Matching the mean nearest-neighbour distance of BaZrAl2O6 (P4/mmm) to a target through the pressure

At which pressure does the mean nearest-neighbour distance of BaZrAl2O6 (P4/mmm) reach 1.979 Å, within 0.002 Å? Calculations with PBEsol in Quantum ESPRESSO 7.5 answer this. No setting other than 0, 5, 10 and 20 GPa can be run.

A first calculation at 0 GPa yields 1.994 Å. Because pressure usually brings the atoms closer together, a result that is too high points to 10 GPa. That run gives 1.968 Å. A linear estimate from the last two runs puts the target at about 5.8 GPa, so we run the closest setting, 5 GPa, and get 1.980 Å. That matches 1.979 Å within tolerance, so the search stops here, after three runs.